# The biaxial strain in the (0001) plane required for a target band gap in WMoSe4 (P-6m2)

To locate the biaxial strain in the (0001) plane that brings the band gap of WMoSe4 (P-6m2) to 0.707 eV (tolerance 0.020 eV), we carried out a series of GFN1-xTB calculations with tblite. Calculations are available only at the following settings: -1.2, 0, +1.2 and +2.4 %.

At 0 %, the calculation gives 1.104 eV. This is too high, and since the direction of change is not yet known, a second run was made at +1.2 %. It gives 0.901 eV. A linear estimate from the last two results places the target near +2.3 %. At the closest available setting, +2.4 %, we obtain 0.716 eV. This lies within the tolerance of the target value, and the search therefore stops here.